# Setting the share of Sr replaced by Ba to match a wanted density for SrClF (P4/nmm)

This search looks for the share of Sr replaced by Ba that brings the density of SrClF (P4/nmm) to 4.4 g/cm³ within 0.1 g/cm³, using SevenNet with SevenNet-l3i5. Only the following settings are available for runs: 0, 25, 50, 75 and 100 %.

Our first setting is 0 %, which gives 3.8 g/cm³.

With the first run at the end of the range already too low, every remaining candidate lies on one side. The workflow picks 50 % and obtains 4.1 g/cm³.

We keep going the same way, now to 75 %, since the last step did not reach the target. The result is 4.2 g/cm³.

The last step went the right way but not far enough, so we go further, to 100 %. It gives 4.4 g/cm³.

Since the value is within the tolerance, the workflow stops at this point.